The question is at which strain along [0001] under uniaxial stress the mean nearest-neighbour distance of Bi7Sb (R3m) reaches 3.0690 Å, within 0.0005 Å. I answered it with PBE calculations in Quantum ESPRESSO. For reference, the setup only allows runs at -2, -1, 0, +1 and +2 %.

First run: 0 %, giving 3.0656 Å. That's too low, and from one run there's no telling which way to go, so the second run is at −1 %. It gives 3.0681 Å. That moved the right way but not far enough, so the next run is further on, at −2 %. It gives 3.0706 Å. The target of 3.0690 Å falls between the results for −2 % and −1 %, two neighbouring settings, yet neither one is close enough. −1 % comes nearest at 3.0681 Å. Interpolating linearly between them puts the target at roughly −1.4 %.